# Searching crystals of space group Cm for a target minimum direct gap

Among 8 crystals of space group Cm, we look for a minimum direct gap of 1.01 eV, within 0.04 eV. One candidate at a time, HSE06 calculations in the unnamed plane-wave code give the minimum direct gap. We relax the crystal structures with PBE+D3(BJ) before these calculations.

The following table gives the mean atomic mass, known in advance, for each candidate.

```
candidate	mean atomic mass (u)
Bi2Sb2Te5Se	138
In8Se7S	94
Sc2Bi2Te3Se3	113
WMoSe3S	91
In3TeSeS	97
Al8Se7S	50
WTeS	114
Ga8Se7S	71
```

The choice of candidates follows earlier results for crystals of space group Cm, in which those with a higher mean atomic mass mostly show a smaller minimum direct gap. We start with Bi2Sb2Te5Se, which gives 0.39 eV. Since the value is too low, we try Sc2Bi2Te3Se3, which has a lower mean atomic mass (113 u). It gives 0.87 eV. The result is too low. Next comes In3TeSeS, whose mean atomic mass is lower at 97 u, and it yields 0.98 eV. This is the crystal we look for, and no further candidates are needed.